Which biaxial strain in the (001) plane yields a mean nearest-neighbour distance of 1.969 Å (within 0.001 Å) for Ta2O5 (Cmmm)? We answer with PBE calculations in the unnamed code. Only 0, +0.75, +1.5 and +2.25 % are available as settings for the runs.

We start at +1.5 % and obtain 1.965 Å. The current result is too low. We use the fact that stretching a crystal usually moves its atoms apart and choose +2.25 % as the next setting. This run gives 1.971 Å. The target 1.969 Å lies between the results for +1.5 % and +2.25 %, which are neighbouring settings, but neither result falls within the tolerance. The closest is +2.25 %, with 1.971 Å. A straight line between the two results reaches the target at about +2.00 %.